I need the pressure at which CaZn2Sb2 (P-3m1) has a change in volume per atom of −1.9 %, with a tolerance of 0.1 %. To find it I ran PBEsol calculations in VASP at several settings. For this check, calculations are possible at 0.5, 1, 1.5 and 2 GPa only, and I cannot add intermediate settings.

A first calculation at 1.5 GPa yields −2.8 %.

Too low. A single run gives no direction, so I added a run at 2 GPa and got −3.7 %.

A straight line through the last two runs reaches the target at about 1.00 GPa. The nearest available setting is 1 GPa, which gives −1.9 %.

That meets the target within tolerance. I ended the search after three runs.

The complete run log, in order of execution, is as follows.

| pressure (GPa) | change in volume (%) |
|---|---|
| 1.5 | −2.8 |
| 2 | −3.7 |
| 1 | −1.9 |